The aim is to find the biaxial strain in the (0001) plane that brings the effective hole mass of Li2TaNbO6 (R3) to 1.84 mₑ, to within 0.01 mₑ. Calculations use PBE in ABINIT 10.8.3. Runs can only be done at -2, -1, 0 and +1 %.

We start at -2 % and obtain 1.77 mₑ. Since the opening run used a limiting setting and its value was too low, only one side is left to try. Running 0 % next gives 1.92 mₑ. From a straight line through the two latest results, the target should lie near -1.1 %. The closest setting, -1 %, gives 1.84 mₑ. This lies within the tolerance of the target, so the search ends after three runs.